Finding the right biaxial strain in the (0001) plane for a chosen band gap in ZrHfSe4 (P-3m1)

At which biaxial strain in the (0001) plane does the band gap of ZrHfSe4 (P-3m1) reach 0.34 eV, within 0.01 eV? Calculations with r2SCAN in VASP can answer this. The atom positions and cell shapes come from an earlier relaxation with PBE+D3(BJ). Runs were possible at a fixed set of settings only. These were -1, 0, +1 and +2 %.

A first calculation at +2 % gives 0.48 eV.

The first run sat at one end of the range of settings, and its value was too high. That leaves only settings on one side. The next run uses +1 %. It gives 0.45 eV.

We keep going the same way, to -1 %. That gives 0.34 eV.

That meets the target of 0.34 eV, so the search is over.

The following table gathers the runs described above, in the order they were done.

| strain (%) | band gap (eV) |
|---|---|
| 2 | 0.48 |
| 1 | 0.45 |
| -1 | 0.34 |